Adjusting biaxial strain in the (0001) plane to reach a set volume per atom for Mg3InAg4 (R-3m)

At which biaxial strain in the (0001) plane does the volume per atom of Mg3InAg4 (R-3m) reach 18.609 Å³, within 0.020 Å³? This is answered with r2SCAN calculations in VASP. Calculations can be carried out only at the following settings: -0.5, 0, +0.5 and +1 %.

The search starts at -0.5 %, which gives 18.189 Å³. So far the result is too low, and stretching a crystal usually gives it more volume. This points to +0.5 % as the next setting, which yields 18.469 Å³. The last two runs, joined by a straight line, put the target near +1.00 %. +1 % is the closest available setting and gives 18.612 Å³. That result lies within the tolerance, so the search stops here after three runs.